## Finding the pressure that gives MgCdS2 (R-3m) the wanted lattice parameter a

The question here is what pressure brings the lattice parameter a of MgCdS2 (R-3m) to 3.6098 Å, to within 0.0070 Å. Calculations with r2SCAN+D3(BJ) in VASP answer it. The settings we could run are 0, 4, 8 and 12 GPa. Nothing in between was computed.

The first calculation, at 8 GPa, gives 3.6507 Å. Pressure usually shortens the lattice parameters. Given that the value is too high, 12 GPa is the sensible next setting, and it gives 3.6119 Å. This one is inside the tolerance, and the search ends with two runs.